We determine the strain along [110] under uniaxial stress for which the band gap of BaF2 (fluorite) comes to 6.782 eV, within 0.006 eV, by a sequence of calculations with PBE in SIESTA. At settings other than -1.5, 0, +1.5 and +3 %, no runs could be done.

A first run is made at 0 %. It gives 6.763 eV. The value lies below the target. To establish the direction of change, a further run is made at +3 %, which yields 6.668 eV. The result moved away from the target. A run on the other side, at −1.5 %, yields 6.786 eV. Since this value satisfies the tolerance, the search terminates after three runs. The interpolated setting for exactly 6.782 eV is about −1.24 %.